# Band gap across crystals of three elements

This page tracks a search among 11 crystals of three elements. The goal is a band gap of 2.8 eV, give or take 0.2 eV. Candidates are calculated one by one with PBE+D3 in VASP. The geometries come from an earlier relaxation with PBE+D3(BJ).

Known values of mean atomic mass for the candidates:

```
candidate	mean atomic mass (u)
MgCdCl4 (C2/m)	46.42
Ga2TeSe (R3m)	86.50
MgCdI4 (P2_1/m)	107.39
BiAsSe2 (P3m1)	110.46
CaMg3Cl8 (C2/m)	33.05
SbAsO3 (P2_1/c)	48.94
MgSn3O4 (Cm)	55.55
Zn2AsBr (R3m)	71.40
Sb3As5O12 (P1)	46.59
Bi4S3O3 (C2)	98.01
Sb2Te2Se (R3m)	115.54
```

Among crystals of three elements, a higher mean atomic mass mostly goes with a smaller band gap. This comes from earlier results. It helps us pick the next candidate.

First up is Ga2TeSe, with a band gap of 0.3 eV. Since the value is too low, we look for a lower mean atomic mass. MgCdCl4 has 46.42 u. It gives 3.9 eV. A straight line through the last two results puts the target at a mean atomic mass of about 58.67 u. Of the remaining candidates, MgSn3O4 comes nearest (55.55 u). It gives 1.1 eV. A straight line through the last two points hits the target near a mean atomic mass of 50.01 u. The best remaining match is SbAsO3, at 48.94 u. Its result is 3.2 eV. After four runs, the search ends without a match. The results point to a mean atomic mass between 48.94 u and 55.55 u for the wanted crystal. No candidate left to try has a mean atomic mass in that window. The nearest value came from SbAsO3, with 3.2 eV.